### Search over pressure for a chosen change in volume per atom of Li2O (antifluorite)

For Li2O (antifluorite), the pressure is varied until the change in volume per atom reaches −2.0 % within 0.2 %. All runs use SevenNet-0 in SevenNet. Calculations can be performed at 1.5, 3, 4.5 and 6 GPa only.

The first run, at 6 GPa, gives −6.9 %. Only settings on one side of the first run remain, since that run sat at the end of the range and fell below the target. Running 4.5 GPa gives −5.5 %. From the last two runs, a linear estimate places the target at about 0.8 GPa. At 1.5 GPa, the nearest setting available, the result is −2.1 %. The target of −2.0 % is met within the tolerance after three runs.